Calculations with rigid-ion Morse in LAMMPS were used to determine the biaxial strain in the (0001) plane at which ZnCu2SnO4 (P-3m1) attains a volume per atom of 12.656 Å³, within 0.030 Å³. Only the settings -2.4, -1.6, -0.8 and 0 % are accessible in the present set of runs.

The first run, at 0 %, gives 13.204 Å³. At this stage the result was too high. It is known that stretching a crystal usually gives it more volume, so −1.6 % was chosen next, giving 12.833 Å³. From a straight line through the two most recent points, the target lies at roughly −2.36 %. At −2.4 %, the closest setting available, we obtain 12.650 Å³. This lies within the tolerance, and the search for 12.656 Å³ ended after three runs.